# A wanted volume per atom for ZnCdHgSe3 (Imm2): finding the right strain along [100] under uniaxial stress

Here it is shown how the strain along [100] under uniaxial stress can be found at which the volume per atom of ZnCdHgSe3 (Imm2) equals 25.922 Å³ to within 0.010 Å³. Each run is a calculation with Stillinger-Weber in LAMMPS 22 Jul 2025. It should be kept in mind that runs are possible at -2.25, -1.5, -0.75 and 0 % and at no other settings.

At 0 %, the first run gives 26.081 Å³. So far the result is too high. It is known that stretching a crystal usually gives it more volume. Accordingly, -1.5 % is tried next, and 25.916 Å³ is obtained. The target is therefore met within the tolerance, and the search ends here after two runs.